The task is to identify, among 9 crystals of four elements, one with an effective electron mass of 0.70 mₑ within 0.02 mₑ. Calculations with r2SCAN in the unnamed code are carried out for one candidate at a time.

The table below records the band gap of the candidates, taken from earlier calculations.

| candidate | band gap (eV) |
|---|---|
| SiGe3Sn2N8 (Cm) | 1.6 |
| BaCaZr2O6 (Amm2) | 3.9 |
| MgZnCd2O4 (P3m1) | 0.6 |
| SrCaSn2O6 (P4/mmm) | 2.4 |
| Sr3MgNb2O9 (P-3m1) | 3.3 |
| AlGaSbP (P3m1) | 0.7 |
| La2YSc3O9 (P4/mmm) | 3.1 |
| MgAl4As4Se (R3m) | 1.7 |
| LuY2ScO6 (Cm) | 4.5 |

Among crystals of four elements, earlier results indicate that a larger band gap mostly goes with a larger effective electron mass. The selection of candidates is guided accordingly.

The first candidate is AlGaSbP, whose effective electron mass comes out as 0.21 mₑ.

The result lies below the target. Accordingly, SrCaSn2O6 was selected, whose band gap of 2.4 eV is larger. Its calculation yielded 0.24 mₑ.

Because the result is too low, a candidate with a larger band gap followed, namely BaCaZr2O6 with 3.9 eV. The calculated value is 0.76 mₑ.

The last two results, taken on a straight line, point to a band gap of approximately 3.7 eV. This is best matched among the remaining crystals by Sr3MgNb2O9, with 3.3 eV. The result was 0.71 mₑ.

This identifies the crystal sought, and no further candidates need to be examined.